At which share of Se replaced by S does the band gap of Ge2SnPbSe4 (Pm) reach 1.393 eV, within 0.030 eV? This is answered with GLLB-SC calculations in GPAW. These values rest on structures relaxed earlier with rVV10. Possible runs are restricted to the settings 0, 25, 50, 87.5 and 100 %.

We start at 87.5 % and obtain 1.823 eV.

The value is above the target. With a single point the direction is not yet known, so we try 25 % next and get 1.534 eV.

That moved toward the target without reaching it. Going further, to 0 %, gives 1.403 eV.

The result falls within the tolerance. No further runs are needed.